So, for Al2NiPt (P4/mmm): which shear strain between [010] and [001] brings its mean nearest-neighbour distance to 2.530 Å, to within 0.001 Å? We'll work it out with CHGNet 0.3.0, using the chgnet package. The runs are limited to 0, +1.12, +2.25 and +3.38 %, with nothing in between.

At 0 %, the result is 2.558 Å. Too high on the first try, and that was at the end of the range, so there is nothing further in that direction. We go to +1.12 %, which comes out at 2.548 Å. A linear estimate based on the last two runs says about +3.1 %. The nearest setting we have is +3.38 %, giving 2.530 Å. That lands inside the tolerance around the target of 2.530 Å, so we stop.